### Searching crystals with the zinc-blende structure for a target band gap

The task is to find, among 13 crystals with the zinc-blende structure, the one with a band gap of 3.2 eV within 0.1 eV. Calculations with PBEsol in FLEUR treat the candidates one by one. A separate method, r2SCAN, supplies the relaxed crystal structures used here.

Each candidate comes with a known mean atomic mass, given below.

```
candidate	mean atomic mass (u)
AlSb	74.37
CdS	72.23
AlN	20.49
CuTe	95.57
HgSe	139.78
GaAs	72.32
BN	12.41
BP	20.89
MgTe	75.95
MgO	20.15
CuSe	71.26
NaSb	72.38
InP	72.90
```

In earlier results for crystals with the zinc-blende structure, the band gap is mostly smaller when the mean atomic mass is higher. The candidates are chosen with this in mind. A calculation for NaSb, the first candidate, gives a band gap of 0.0 eV. The result falls short of the target. The search moves to a lower mean atomic mass and takes MgO (20.15 u), which gives 3.6 eV. The last two results, joined by a straight line, point to a mean atomic mass of about 25.95 u. BP (20.89 u) lies nearest and gives 1.1 eV. That is too low, so the next candidate has a lower mean atomic mass: AlN, with a mean atomic mass of 20.49 u. It gives 3.2 eV. The search ends here, after four runs, with this crystal as the answer.